# Adjusting the biaxial strain in the (001) plane to set the density of Fe2SiO4 (spinel)

The question was at which biaxial strain in the (001) plane the density of Fe2SiO4 (spinel) would reach 4.834 g/cm³, within 0.010 g/cm³. Calculations with PET-OMat-S in UPET 0.3.1 were used to answer it. Calculations could be performed at -3, -1.5, 0, +1.5 and +3 %, and at these settings alone.

The first run, at 0 %, gave 4.692 g/cm³.

The value obtained so far was too low. Since stretching a crystal usually lowers its density, the next run used -3 %, which gave 4.832 g/cm³. It fell within the tolerance, so the search stopped at this point.